For Ta2O5 (C2/c), the strain along [100] under uniaxial stress is varied until the calculated volume per atom equals 12.44 Å³ within 0.01 Å³. All runs use MACE-MPA-0 in MACE 0.3.16. Calculations are available only at the following settings: 0, +0.75, +1.5 and +2.25 %.

The starting point is 0 %. The result there is 12.37 Å³. The value so far is too low. Since stretching a crystal usually gives it more volume, the next run uses +1.5 %, which gives 12.44 Å³. This satisfies the tolerance, and the search is concluded.